### Finding the pressure that gives Rb2O (antifluorite) a chosen volume per atom

Using VASP with HSE06, we search for the pressure giving Rb2O (antifluorite) a volume per atom of 24.44 Å³, within 0.08 Å³. We can run at 0, 0.5, 1, 1.5 and 2 GPa only.

A first run at 0.5 GPa returns 25.57 Å³.

It is known that pressure lowers the volume per atom. As the current value is too high, the search moves to 1.5 GPa and obtains 24.75 Å³.

Linearly, the last two runs point to about 1.88 GPa. Running at 2 GPa, the nearest available, yields 24.40 Å³.

The target of 24.44 Å³ is thus met within the tolerance after three runs.

All runs, in the sequence in which they were carried out, are collected here.

```
pressure (GPa)  volume per atom (Å³)
0.5                            25.57
1.5                            24.75
2                              24.40
```